Finding a target band gap among crystals that contain hafnium

This search looked among 9 crystals that contain hafnium for one with a band gap of 4.06 eV, within 0.20 eV. Candidates were calculated one after another using PBEsol in the unnamed plane-wave code.

The mean atomic mass of every candidate was already known and is listed below.

| candidate | mean atomic mass (u) |
|---|---|
| Hf2PbC (P6_3/mmc) | 144.05 |
| HfMnF6 (Fm-3m) | 43.43 |
| HfO3 (P2_1/m) | 56.62 |
| Hf2Si (I4/mcm) | 128.35 |
| Hf2N (P-31m) | 123.66 |
| HfN (CsCl type) | 96.25 |
| HfN (rock salt) | 96.25 |
| Hf3N4 (Fd-3m) | 84.50 |
| HfSeS (P3m1) | 96.51 |

Among crystals that contain hafnium, a higher mean atomic mass mostly went with a smaller band gap in earlier results, and the search made use of this.

HfN (rock salt) was taken as the first candidate. Its band gap was 0.00 eV. Since the value was too low, HfMnF6 was calculated next, as its mean atomic mass of 43.43 u was lower. The result was 4.92 eV. A linear estimate from the last two results placed the target near a mean atomic mass of 52.66 u. The closest remaining candidate was HfO3, at 56.62 u, which gave 3.42 eV. The search closed without a result. From the values obtained and the rule that guided the choice of candidates, the mean atomic mass sought lay between 43.43 u and 56.62 u. Of the candidates still untried, none fell between these limits. Among the crystals computed, HfO3 was closest, at 3.42 eV.